For MnCr2S4 (C2/m), the mean nearest-neighbour distance should come to 2.3392 Å, within 0.0007 Å, and the task is to find the strain along [010] under uniaxial stress that does this. Calculations are made with PBEsol in GPAW. Runs are possible only at the following settings: -1.2, 0, +1.2 and +2.4 %.

The run at +2.4 % comes out at 2.3535 Å.

So far the result is too high. It is known that stretching a crystal usually moves its atoms apart. That points to +1.2 % as the next setting, and it gives 2.3497 Å.

A linear estimate from the last two points puts the target near -2.1 %. I run at -1.2 %, the closest setting, and get 2.3394 Å.

The result is within the tolerance, so no further runs are needed. The search took three runs in total.